This page tracks a search among 9 crystals of space group P4/mmm. The goal is a volume per atom of 13.9 Å³, give or take 0.5 Å³. Candidates are calculated one by one with r2SCAN in the unnamed code. The table below gives the known mean atomic mass of each candidate.

\begin{tabular}{lr}
\hline
candidate & mean atomic mass (u) \\
\hline
MgZnTe2 & 86 \\
Al2RhIr & 87 \\
CsNaNb2O6 & 44 \\
Al3AuRu2 & 80 \\
In2ICl & 98 \\
ZrTaAl2 & 82 \\
Ti2AlW & 77 \\
NbSnPb2O6 & 72 \\
NiCu & 61 \\
\hline
\end{tabular}

For crystals of space group P4/mmm, earlier results link mean atomic mass and volume per atom. A higher mean atomic mass usually means a larger volume per atom. The choice follows that link. For ZrTaAl2, the first candidate, we get 17.8 Å³. This is too high. So we pick a crystal with a lower mean atomic mass: Ti2AlW, at 77 u. It gives 16.1 Å³. Drawing a straight line through the last two results gives a mean atomic mass of about 71 u. We pick NbSnPb2O6, whose mean atomic mass of 72 u is closest. It gives 13.6 Å³. This crystal matches the target within the tolerance. The search is done.